Which of 10 crystals of four elements has a mean nearest-neighbour distance of 2.2530 Å, to within 0.0200 Å? To answer this, candidates are calculated one after another with SCAN, using VASP 6.6.1.

For all candidates the mean atomic mass is available in advance. The values are as follows.

<table>
<tr><th>candidate</th><th>mean atomic mass (u)</th></tr>
<tr><td>HfCo6SiGe5 (P6mm)</td><td>71.0</td></tr>
<tr><td>HfSiGeO6 (P2)</td><td>41.7</td></tr>
<tr><td>CsVMo2O8 (P-3m1)</td><td>42.0</td></tr>
<tr><td>SrAlSiH (P3m1)</td><td>35.9</td></tr>
<tr><td>LaTaSn2O6 (Fm-3m)</td><td>65.3</td></tr>
<tr><td>GaInSbAs (Pmm2)</td><td>95.3</td></tr>
<tr><td>Na6SbAsO8 (P23)</td><td>28.9</td></tr>
<tr><td>SrCaZr2O6 (P4/mmm)</td><td>40.6</td></tr>
<tr><td>B5SbAs2P2 (Imm2)</td><td>38.8</td></tr>
<tr><td>LaLuTa2O8 (P2)</td><td>67.0</td></tr>
</table>

Among crystals of four elements, earlier results indicate that a higher mean atomic mass mostly goes with a larger mean nearest-neighbour distance. The selection of candidates is guided accordingly. The first candidate is LaLuTa2O8, whose mean nearest-neighbour distance comes out as 1.9785 Å. As the value is too low, the search moved to a higher mean atomic mass, taking GaInSbAs (95.3 u). The outcome was 2.5861 Å. The result lies above the target. Accordingly, HfCo6SiGe5 was selected, whose mean atomic mass of 71.0 u is lower. Its calculation yielded 2.4036 Å. After three runs, the search is closed without a suitable crystal. The results obtained, read together with the guiding rule, place the required mean atomic mass between 67.0 u and 71.0 u. No untried candidate lies within these bounds. The nearest value recorded was 2.4036 Å, for HfCo6SiGe5.